This search asks which of 9 crystals of two elements reaches an elastic constant C11 of 180 GPa, within 10 GPa. We use revPBE in VASP and calculate one candidate at a time.

Earlier calculations already give the volume per atom of each candidate, as listed in the following table.

| candidate | structure | volume per atom (Å³) |
|---|---|---|
| HfZn2 | cubic Laves | 16.91 |
| VC | rock salt | 9.12 |
| ScN | rock salt | 11.72 |
| CoSi2 | fluorite | 12.96 |
| TiN | rock salt | 9.75 |
| TiC | rock salt | 10.33 |
| ZrN | rock salt | 12.27 |
| ZrC | rock salt | 13.21 |
| TaZn2 | cubic Laves | 15.25 |

Among crystals of two elements, earlier results show that the elastic constant C11 is mostly lower when the volume per atom is larger. This guided which candidate we tried. We start with TiC. Its elastic constant C11 is 494 GPa. This is too high, so we next take a crystal with a larger volume per atom: TaZn2, whose volume per atom is 15.25 Å³. It gives 271 GPa. The result is above the target. Following the rule of thumb, we turn to a larger volume per atom and try HfZn2 (16.91 Å³), which gives 177 GPa. This is the crystal we were looking for, so the search ends here after three runs.